# Lattice parameter b of LiTa2AgO6 (Cmmm) against pressure, aiming for a target value

Runs with CHGNet 0.3.0 in the chgnet package are used to pin down the pressure at which the lattice parameter b of LiTa2AgO6 (Cmmm) equals 7.75 Å, to within 0.01 Å. For reference, the available settings are 0, 2, 4 and 6 GPa, and no others.

Starting at 0 GPa, the result is 7.82 Å. Current result too high. Physically, pressure usually shortens the lattice parameters. That points towards 2 GPa, which returns 7.79 Å. A straight line through the last two runs reaches the target at about 4.7 GPa. The nearest setting available is 4 GPa, which gives 7.74 Å. Inside the tolerance, so no further runs are needed. Three runs in all.

All runs so far, in the order they were made:

| pressure (GPa) | b (Å) |
|---|---|
| 0 | 7.82 |
| 2 | 7.79 |
| 4 | 7.74 |